## Finding the pressure that gives Al2GaAs3 (Imm2) a target electronic permittivity

This search asks at which pressure the electronic permittivity of Al2GaAs3 (Imm2) reaches 10.25, within 0.03. PBEsol calculations in VASP 6.6.1 answer it. Runs exist only at the following settings: 0, 1.5, 3, 4.5 and 6 GPa.

We start at 3 GPa and obtain 10.39.

The value lies above the target. A single run cannot tell the direction, so we try 0 GPa next and obtain 10.74.

A straight line through the two latest runs hits the target at roughly 4.2 GPa. At 4.5 GPa, the nearest available setting, the result is 10.26.

This lies within the tolerance, so the search stops.